**Screening platinum-doped crystals by change in volume per atom**

Our aim is a crystal with a change in volume per atom of -0.785 %, within 0.070 %, among 8 platinum-doped crystals. We calculate candidates one after the other with GFN1-xTB in tblite.

Earlier calculations provide the distance to the site's neighbours of each candidate, listed below.

| candidate | crystal structure | defect | mean distance to neighbours (Å) |
|---|---|---|---|
| Ti2CuS4 | spinel | Pt-doped, cell of 28 atoms | 2.5189 |
| CoSi | P2_13 | Pt-doped, cell of 32 atoms | 2.6635 |
| Rh | fcc | Pt-doped, cell of 27 atoms | 2.7561 |
| Ru | hcp | Pt-doped, cell of 36 atoms | 2.7588 |
| Ti | hcp | Pt-doped, cell of 36 atoms | 2.9314 |
| TiN | rock salt | Pt-doped, cell of 54 atoms | 2.4488 |
| Nb | bcc | Pt-doped, cell of 32 atoms | 2.8625 |
| Ag | P6_3/mmc | Pt-doped, cell of 36 atoms | 2.9720 |

The choice follows a trend from earlier results for platinum-doped crystals: where the distance to the site's neighbours is larger, the change in volume per atom is mostly smaller.

Our first calculation, for Pt-doped TiN, yields a change in volume per atom of 0.636 %. The result is too high, so we move to a crystal with a larger distance to the site's neighbours: Pt-doped CoSi, with 2.6635 Å. It gives 2.135 %. For Pt-doped CoSi, the value moves the wrong way despite its distance to the site's neighbours. So distance to the site's neighbours is not the only factor, and the search continues. We are above the target and move to a larger distance to the site's neighbours: Pt-doped Ti, at 2.9314 Å, yields -0.770 %. This crystal meets the criterion, and the search closes.